The task here is to find the strain along [0001] under uniaxial stress at which the transverse strain of ZnBeS2 (P3m1) comes to -0.222 %, within 0.050 %. We answer it by calculation with PBEsol in Quantum ESPRESSO 7.5. We are restricted to the settings -2, -1, +1 and +2 %, since these are the only ones for which calculations can be run.

At -1 %, the starting point, the result is 0.237 %.
It helps here to recall that a crystal that is stretched in one direction usually shrinks across it. The value obtained so far is too high, so the next run uses +2 %, on the side this indicates, and yields -0.432 %.
Drawing a straight line through the last two results, we expect the target at about +1.1 %. The closest setting we can use is +1 %. It gives -0.224 %.
The target of -0.222 % is thus met within the tolerance, and the search ends.